So, for FePt3 (P4/mmm), we're looking for the pressure where the change in volume per atom comes out at -1.629 %, within 0.080 %. Each run is a SevenNet-0 calculation in SevenNet 0.13.0. Here the choice is fixed in advance: a run is possible at 1.5, 3, 4.5 and 6 GPa and at no other setting.

We start at 1.5 GPa and get -0.557 %. Look at where we started: an end of the range, and the value was already too high. Only one direction is left, so we go to 3 GPa, which gives -1.092 %. If the change were linear, the target would be at about 4.5 GPa. Nearest to that is 4.5 GPa, and the run there gives -1.605 %. Here the result is inside the tolerance, and the search is done after three runs.